**Finding the biaxial strain in the (0001) plane that gives Mg2ZnO3 (P-3m1) a wanted strain normal to the plane**

This entry determines, by r2SCAN+D4 calculations in the unnamed code, the biaxial strain in the (0001) plane at which Mg2ZnO3 (P-3m1) attains a strain normal to the plane of -0.55 % within 0.10 %. I can only run calculations at the following settings: -2.4, -1.2, +1.2 and +2.4 %.

Beginning with -2.4 %, I get 1.20 %. Because a crystal that is stretched in a plane usually gets thinner across it, a value that is too high tells me which side to search. I choose -1.2 % and obtain 0.60 %. Drawing a straight line through the two latest results, I expect the target at roughly +1.1 %. The nearest setting I can use is +1.2 %. It gives -0.59 %. This meets the target of -0.55 % within the tolerance, so no further run is needed.